Using PBEsol in Elk, the biaxial strain in the (0001) plane is varied until the Fermi velocity of MoP (WC type) lies within 0.02 ×10⁵ m/s of 6.45 ×10⁵ m/s. Only the settings -1.5, -1, -0.5 and 0 % were available for the runs.

Starting at 0 %, the calculation gives 6.32 ×10⁵ m/s.

Starting at the edge of the range produced a result that was too low. The search therefore continues on the one remaining side with -0.5 %, for which the calculation gives 6.46 ×10⁵ m/s. That run, at -0.5 %, reaches 6.46 ×10⁵ m/s and so meets the target. In total, two runs were needed.